The aim was to find, among 11 crystals of space group C2/m, a crystal whose Fermi velocity equals 10.4 ×10⁵ m/s to within 0.3 ×10⁵ m/s. Each candidate was calculated in turn using PBEsol in VASP. Values of volume per atom for each candidate, taken from earlier calculations, are listed below.

| candidate | volume per atom (Å³) |
|---|---|
| CdCuS2 | 18.51 |
| LiNiO2 | 8.27 |
| WN | 10.73 |
| CoCu3 | 11.09 |
| InSb | 26.16 |
| FeCo3 | 10.58 |
| AgIrRu2 | 14.28 |
| AlPb | 23.95 |
| TiMo | 15.72 |
| Se | 21.85 |
| FeCo2Pd | 12.02 |

For crystals of space group C2/m, previous calculations indicate that those with a larger volume per atom mostly also have a higher Fermi velocity, and the next candidate was chosen on this basis. The initial candidate was FeCo2Pd, whose Fermi velocity came out at 2.7 ×10⁵ m/s. Since the value was too low, InSb was calculated next, its volume per atom of 26.16 Å³ being larger. The result was 11.8 ×10⁵ m/s. Linear estimation from the two most recent results points to a volume per atom of about 23.98 Å³. Among the remaining crystals, AlPb, with 23.95 Å³, is closest and gave 11.2 ×10⁵ m/s. A straight line through the last two results places the target at a volume per atom of about 21.00 Å³. Of the remaining candidates, Se (21.85 Å³) comes closest, and it gave 6.0 ×10⁵ m/s. The search was therefore concluded without a match. The results, taken together with the guiding rule, place the volume per atom of the sought crystal between 21.85 Å³ and 23.95 Å³, whereas no remaining candidate lies in that interval. Of the crystals examined, AlPb came nearest, with 11.2 ×10⁵ m/s.